Goal: find the strain along [010] under uniaxial stress that brings the uniaxial stress of Mn5FeSn2 (Amm2) to -4.9 GPa, give or take 0.4 GPa. Method: PET-OMat-S, code: UPET 0.3.1. Calculations can be done at -2, -1, +1 and +2 %, and at no other setting.

Starting point: +1 %, which gives 2.2 GPa.
Our last value was too high, and since more stretching needs more tensile stress, we know where to look next. The run at -2 % gives -4.7 GPa.
The result lies within the tolerance, and we stop the search at this point.